This search aimed to find the share of Al replaced by In that brings the formation energy of YAl3N4 (Cmmm) to -0.64 eV/atom, within 0.05 eV/atom. All runs used PBE in VASP. Only the settings 0, 33.3, 66.7 and 100 % were available for the runs.

At 100 %, the first calculation gave -0.20 eV/atom. After the first run at the end of the range gave too high a value, the only settings left were on one side of it. We ran 33.3 % next. The result was -0.61 eV/atom. That result met the target of -0.64 eV/atom, and no further runs were made.